**Minimum direct gap as the selection criterion among crystals of space group Fm-3m**

The target was a minimum direct gap of 4.21 eV, within 0.20 eV, among 10 crystals of space group Fm-3m. Calculations used HSE06@PBE in GPAW, one candidate at a time. Before these calculations, the structures were relaxed with PBE. Known values of the mean atomic mass for the candidates were as follows.

| candidate | mean atomic mass (u) |
|---|---|
| MgZrF6 | 29 |
| Cs2LiInF6 | 50 |
| Rb2SnCl6 | 56 |
| Cs2SnBr6 | 96 |
| Ba2TaBiO6 | 76 |
| Cs2PtCl6 | 75 |
| K2PtH6 | 31 |
| Rb2SeBr6 | 81 |
| K2TaSbO6 | 48 |
| Cs2TlSbBr6 | 107 |

The search drew on earlier results for crystals of space group Fm-3m, in which a higher mean atomic mass mostly coincided with a smaller minimum direct gap.

Candidate 1, Ba2TaBiO6, gave a minimum direct gap of 3.87 eV.

The result lay below the target. The next candidate, Cs2PtCl6, had a lower mean atomic mass (75 u) and gave 3.44 eV.

Cs2PtCl6 did not follow the rule of thumb: its result moved away from the target. Factors besides the mean atomic mass played a part, and further candidates were calculated. Since the value fell short of the target, Rb2SnCl6 was chosen for its lower mean atomic mass of 56 u. Its result was 3.80 eV.

From the last two points, a straight line gave about 34 u for the mean atomic mass at the target. K2PtH6, with 31 u, was nearest among those left and gave 5.12 eV.

A linear estimate from the last two results placed the target near a mean atomic mass of 48 u. The closest candidate left was K2TaSbO6, at 48 u, which gave 4.15 eV.

It matched 4.21 eV within the tolerance, which identified it as the crystal looked for. The search took five runs.